## Finding the biaxial strain in the (11-20) plane that gives WN (WC type) a chosen density

Goal: a density of 16.00 g/cm³ for WN (WC type), within 0.02 g/cm³, by choosing the biaxial strain in the (11-20) plane. Method: revPBE, run in Quantum ESPRESSO. Runs are available only at -1.5, -1, -0.5 and 0 %.

The first run, at 0 %, gives 15.76 g/cm³.

At this point the value is too low. A known fact helps here: stretching a crystal usually lowers its density. It points the search toward -0.5 %. The value for -0.5 % is 15.86 g/cm³.

A straight line through the last two runs reaches the target at about -1.20 %. The nearest available setting is -1 %. It gives 15.96 g/cm³.

Right direction, not yet far enough. The run at -1.5 % yields 16.07 g/cm³.

-1.5 % and -1 % are neighbouring settings. The target of 16.00 g/cm³ lies between their results. Neither result is within the tolerance. The closest run is -1 %, at 15.96 g/cm³. A straight line between the two results reaches the target at about -1.18 %.